**The volume per atom of AlB5N6 (R32) as a function of biaxial strain in the (0001) plane, with a search for a target value**

For AlB5N6 (R32), I want the biaxial strain in the (0001) plane that puts the volume per atom at 9.17 Å³, within 0.04 Å³. The runs use PBE+D3(BJ) in Quantum ESPRESSO. My calculations cover -2, -1, 0, +1 and +2 % and nothing else.

My first run is at 0 % and yields 9.54 Å³. So far the result is too high, and stretching a crystal usually gives it more volume. I therefore tried -1 % next and got 9.35 Å³.

A straight line through the last two runs reaches the target at about -1.9 %. The nearest available setting is -2 %, which gives 9.16 Å³. That is close enough to the target of 9.17 Å³, and the search ends here.

The following table gives every run from the steps above, listed in the order I ran them.

| strain (%) | volume per atom (Å³) |
|---|---|
| 0 | 9.54 |
| -1 | 9.35 |
| -2 | 9.16 |